The aim is to find the biaxial strain in the (001) plane at which GeS2 (Ibam) attains a volume per atom of 25.3 Å³ (tolerance 0.1 Å³). Calculations with rVV10 in the unnamed plane-wave code are used to answer this. Only the settings -2.4, -1.2, 0, +1.2 and +2.4 % are accessible to the calculations.

The search begins at +2.4 %, which gives 27.1 Å³. At this stage the result is too high. It is known that stretching a crystal usually gives it more volume. The search therefore moves to 0 %, where the value is 25.9 Å³. A straight line through the last two runs reaches the target at about -1.2 %. The nearest available setting, -1.2 %, gives 25.3 Å³. This lies within the tolerance, and the search ends here.